Of 9 crystals with the spinel structure, which reaches an effective hole mass of 2.16 mₑ (tolerance 0.09 mₑ)? Each candidate is calculated in turn with PBEsol in SIESTA.

Band gap of each candidate, from earlier calculations:

| candidate | band gap (eV) |
|---|---|
| ZnGa2S4 | 1.31 |
| Na2WO4 | 4.96 |
| Ga2CdS4 | 1.50 |
| ZnAl2S4 | 2.41 |
| Lu2ZnS4 | 0.45 |
| Rb2WO4 | 4.46 |
| ZnIn2S4 | 1.42 |
| Sc2ZnS4 | 0.40 |
| K2WO4 | 4.86 |

Among crystals with the spinel structure, those with a larger band gap have mostly had a larger effective hole mass in earlier results. The choice follows this trend.

Run 1: Sc2ZnS4. Result 0.40 mₑ. Being below the target, this result points to a crystal with a larger band gap. ZnAl2S4, whose band gap is 2.41 eV, gives 0.60 mₑ. Since the value is below the target, Rb2WO4 follows, with its larger band gap of 4.46 eV. It gives 2.77 mₑ. Search ended without a match after three runs. From the results so far and the search rule, the wanted crystal should have a band gap between 2.41 eV and 4.46 eV, but no untried candidate falls in that range. Closest result: Rb2WO4, at 2.77 mₑ.